# Controlling the maximum zone-centre phonon frequency without LO shift of NiO (single layer) through the biaxial strain in its plane

The question addressed here was at which biaxial strain in its plane the maximum zone-centre phonon frequency without LO shift of NiO (single layer) would equal 402.9 cm⁻¹ to within 7.0 cm⁻¹. It was answered with PBE calculations in VASP. The grid of settings comprised -2, 0, +1 and +2 % only.

A first calculation was made at 0 % and gave 453.5 cm⁻¹. Since the value was above the target and one run gave no indication of direction, a second calculation was performed at +2 %, yielding 381.1 cm⁻¹. From the last two points, a linear estimate put the target at roughly +1.4 %. The closest setting, +1 %, was used next and gave 418.1 cm⁻¹. No setting met the tolerance. The target of 402.9 cm⁻¹ lay between the results for +1 % and +2 %, which are neighbouring settings, but neither result was close enough. The closer one was +1 %, with 418.1 cm⁻¹. Linear interpolation between the two results placed the target at about +1.4 %.